## Tuning the density of GaSb (zinc blende) by varying the share of Ga replaced by Al

The task is to find the share of Ga replaced by Al at which GaSb (zinc blende) has a density of 4.05 g/cm³, within 0.06 g/cm³. The calculations are carried out with LAK in VASP. The set of available settings is limited to 0, 25, 50, 75 and 100 %.

We start at 75 %, which gives 4.31 g/cm³. Since the value is too high and one run cannot indicate the direction, we try 50 % next. This gives 4.60 g/cm³. A linear estimate from the last two runs puts the target at about 97 %. The nearest setting we can use is 100 %, giving 4.01 g/cm³. The target of 4.05 g/cm³ is met within the tolerance, and the search ends here.